Among 8 crystals with the hcp structure, we look for a minimum optical phonon frequency of 74 cm⁻¹, within 3 cm⁻¹, by computing one candidate at a time with PET-OMAD-S in UPET.

We list the bulk modulus of all candidates, taken from earlier calculations, in the table below.

| candidate | bulk modulus (GPa) |
|---|---|
| Os | 384 |
| Hf | 95 |
| Al | 78 |
| Mg | 35 |
| Re | 331 |
| Lu | 48 |
| Ir | 361 |
| Pb | 40 |

Among crystals with the hcp structure, earlier results indicate that the bulk modulus and the minimum optical phonon frequency mostly rise together, with a higher bulk modulus pointing to a higher minimum optical phonon frequency. This guides the search.

1. The search begins with Lu, which yields 66 cm⁻¹.
2. Since the result is too low, the next candidate has a higher bulk modulus. Hf (95 GPa) gives 76 cm⁻¹.

With this result inside the tolerance, the search identifies this crystal and concludes after two runs.